The question here is which of 10 crystals of the WC type has a shear modulus of 244.7 GPa, within 8.0 GPa. The shear modulus is calculated with PBE in Quantum ESPRESSO 7.5, one candidate at a time. The table below lists the formation energy for each candidate, taken from earlier calculations.

```
candidate  formation energy (eV/atom)
AuPt                             0.05
MoN                             -0.34
ZrHf                             0.00
TaN                             -1.15
NbAs                            -0.68
NbN                             -1.17
TiAl                            -0.26
NbC                             -0.20
NbP                             -1.03
VN                              -1.19
```

For crystals of the WC type, earlier results suggest that the formation energy and the shear modulus mostly move in opposite directions: a higher formation energy tends to mean a lower shear modulus. I chose the candidates with this in mind.

I started with MoN, which gave 172.4 GPa. Since the result is below the target, I moved to a lower formation energy and took NbAs (-0.68 eV/atom), which gave 98.1 GPa. Against the rule of thumb, NbAs took the result further from the target. So the formation energy is only part of the picture, and the search continues. Since the result is below the target, I moved to a lower formation energy and took VN (-1.19 eV/atom), which gave 262.0 GPa. A linear estimate from the last two results points to a formation energy of about -1.14 eV/atom. I took TaN, the nearest of those left with -1.15 eV/atom, and got 241.2 GPa. That matches the target of 244.7 GPa within the tolerance, so this is the crystal I was looking for. It took four runs to find it.